## Search among films that contain lead for a target electron affinity

The aim was to find which of 13 films that contain lead had an electron affinity of 3.21 eV, within 0.05 eV. The electron affinity was calculated for one candidate at a time with HSE06@PBE in GPAW 26.7.0. The crystal structures had been relaxed with r2SCAN before these calculations. Values of band gap for all candidates were available from earlier calculations and are tabulated below.

```
candidate        crystal structure    film  band gap (eV)
Pb4TeSeS2(100)                C2/m  21.1 Å          1.043
Pb4TeSe2S(001)                C2/m  21.3 Å          1.035
PbSnS2(010)                   Amm2   6.2 Å          1.348
MgPbSeS(11-20)               P-6m2   5.9 Å          1.197
PbS(11-20)                  P6_3mc   4.1 Å          2.420
CdPbSeS(11-20)                 R3m   4.0 Å          2.505
ZnPbS2(11-20)                  R3m   3.9 Å          2.884
PbCl2(010)                    Pnma   9.0 Å          4.544
Li2GePbS4(100)               I-42m   9.7 Å          2.726
SnPbTeSe(11-20)                R3m   8.8 Å          1.297
CdPb2S3(100)                  Immm   8.0 Å          2.023
CdPbSe2(10-10)              P6_3mc  11.0 Å          1.964
PbTe(001)                rock salt  16.1 Å          1.223
```

Among films that contain lead, a larger band gap had mostly gone with a smaller electron affinity in earlier results. The search used this as a guide, within films that contain lead only. The first calculation, for Pb4TeSe2S(001), returned 4.31 eV. Above target, so the search moved to a larger band gap: ZnPbS2(11-20) (2.884 eV) gave 3.04 eV. Linear estimate of the band gap at the target: about 2.636 eV. Nearest remaining candidate: Li2GePbS4(100) (2.726 eV). Result: 4.04 eV. After three runs, no crystal was found. The results and the search rule placed the band gap of the wanted crystal between 2.726 eV and 2.884 eV, and none of the remaining candidates lay in that interval. The nearest value came from ZnPbS2(11-20), with 3.04 eV.